Using optB88-vdW in VASP, we calculate the effective hole mass of 11 crystals that contain selenium one by one until one reaches 0.084 mₑ, within 0.020 mₑ.

For each candidate, the minimum direct gap is already known from previous calculations:

```
candidate     structure  minimum direct gap (eV)
HfSe2         CdI2 type                      1.4
WSeS             P6_3mc                      1.6
CaSe          rock salt                      3.0
AlSiSe             R-3m                      1.5
In4SeC2S            I-4                      0.3
Al4SeC2S            I-4                      1.6
Mg4TeSe3          P-43m                      2.1
ScZnAsSe            R3m                      1.6
Zn4TeSe3          P-43m                      0.9
Al2TeSe             R3m                      1.2
MgCu2SiSe2S2       Fmm2                      1.1
```

To choose among the candidates, we use what earlier results for crystals that contain selenium show: a larger minimum direct gap mostly comes with a larger effective hole mass.

We begin with Zn4TeSe3. Its effective hole mass comes out as 0.183 mₑ. The value is too high. A smaller minimum direct gap should help, so In4SeC2S (0.3 eV) is next. Its result is 0.087 mₑ. In4SeC2S meets the target with 0.087 mₑ, after two runs.